At which biaxial strain in the (001) plane does the density of TiWSi2 (Pmm2) come to 8.04 g/cm³, within 0.01 g/cm³? This was determined from r2SCAN calculations in GPAW. Within this study, runs can be made at -1, 0, +1 and +2 % and at no other setting.

Our initial setting of 0 % gives 8.19 g/cm³. At this stage the result was too high. It is known that stretching a crystal usually lowers its density, so +1 % was chosen next, giving 8.12 g/cm³.

A straight line through the last two runs reaches the target at about +2.1 %. The nearest available setting, +2 %, gives 8.04 g/cm³. No further settings were tried, as this value falls within the tolerance. The search thus required three runs.